# Setting the maximum zone-centre phonon frequency without LO shift of GaInAsP (P-4m2) through the biaxial strain in the (110) plane

Here is the question. At which biaxial strain in the (110) plane does the maximum zone-centre phonon frequency without LO shift of GaInAsP (P-4m2) reach 333.1 cm⁻¹, within 0.4 cm⁻¹? We answer it with PBE calculations in the unnamed plane-wave code. The catch is that runs exist for -3.6, -2.4, -1.2 and 0 % and for nothing in between.

The first run is at 0 %. It gives 329.9 cm⁻¹. At the extreme setting used first, the computed value is too low. The remaining settings lie on a single side, and -2.4 % is taken next. It gives 335.9 cm⁻¹. Draw a straight line through the last two runs. It hits the target at about -1.3 %. The nearest setting we can use is -1.2 %, and it gives 333.1 cm⁻¹. That result falls inside the tolerance. The search ends here, with three runs in total.